Finding the thickness of a film with (100) faces at which YSc2InN4 (I4/mmm) reaches a target electron affinity

Question: at which thickness of a film with (100) faces does the electron affinity of YSc2InN4 (I4/mmm) reach 3.15 eV, within 0.01 eV? Calculations with LDA in CP2K answer it. Structure relaxation precedes these calculations and uses r2SCAN. Runs are possible only at 4.6, 7, 9.3 and 11.6 Å.

Starting at 9.3 Å, the calculation returns 3.17 eV. The value is too high. To learn which way it moves, we run at 4.6 Å as well and obtain 2.71 eV. The target falls between the values at 4.6 Å and 9.3 Å. A run at 7 Å, which lies between them, gives 3.15 eV. With this result inside the tolerance, the search ends. It takes three runs in all.

In order of execution, the runs are as follows.

```
thickness (Å)	electron affinity (eV)
9.3	3.17
4.6	2.71
7	3.15
```